The aim was to find, among 14 crystals that contain phosphorus, one whose minimum direct gap is 1.92 eV to within 0.06 eV, calculating candidates one after another with PBEsol in VASP.

The formation energy of every candidate is available from earlier calculations and is collected here.

| candidate | structure | formation energy (eV/atom) |
|---|---|---|
| Ga3InAs2P2 | Cm | -0.306 |
| Al2GaInAs3P | Amm2 | -0.334 |
| ScPO4 | I-4 | -2.905 |
| Pt2PN3 | P2_1 | 0.052 |
| NaLi2LaP2 | P-3m1 | -0.933 |
| AlGa5As3P3 | Pmm2 | -0.368 |
| Al2SbP | P-4m2 | -0.273 |
| ZnSiAsP | I2_12_12_1 | -0.233 |
| Ag5PS4I2 | Amm2 | -0.220 |
| Au4PF | P-43m | 0.049 |
| Al4B2As5P | Cm | -0.156 |
| Al3In2P5 | Imm2 | -0.420 |
| AgPF4 | Cmmm | -1.455 |
| Al4SbAs2P | P3m1 | -0.340 |

Among crystals that contain phosphorus, a higher formation energy has mostly gone with a smaller minimum direct gap in earlier results, and this guides which candidate to try.

A first calculation for NaLi2LaP2 yields a minimum direct gap of 1.06 eV. The value is below the target, and the next candidate therefore has a lower formation energy. For AgPF4, with -1.455 eV/atom, the result is 1.94 eV. That is close enough to the target, 1.92 eV, and the search ends with this crystal after two runs.